In this exercise, the band gap of 8 crystals of two elements is calculated one candidate at a time, using B3PW91 in PySCF, until one comes within 0.050 eV of 3.598 eV. The geometries come from an earlier relaxation with PBE+D3(BJ).

The table below lists the mean atomic mass of each candidate, which is already known.

\begin{tabular}{lrr}
\hline
candidate & structure & mean atomic mass (u) \\
\hline
GeS2 & I-42d & 45.58 \\
GeS2 & P4\_2/nmc & 45.58 \\
InSe & P-6m2 & 96.90 \\
WSe2 & P6\_3/mmc & 113.93 \\
MoSe2 & P6\_3/mmc & 84.63 \\
InS & P-6m2 & 73.44 \\
SnSe2 & CdI2 type & 92.22 \\
WS2 & P6\_3/mmc & 82.65 \\
\hline
\end{tabular}

Earlier results for crystals of two elements show that those with a higher mean atomic mass mostly have a smaller band gap, and we use this to guide the choice. For InSe, the first candidate, the calculated band gap is 1.351 eV. This is too low, so the next candidate should have a lower mean atomic mass: GeS2 (I-42d), with 45.58 u. It gives 3.623 eV. This crystal meets the requirement, so no further candidates need to be checked.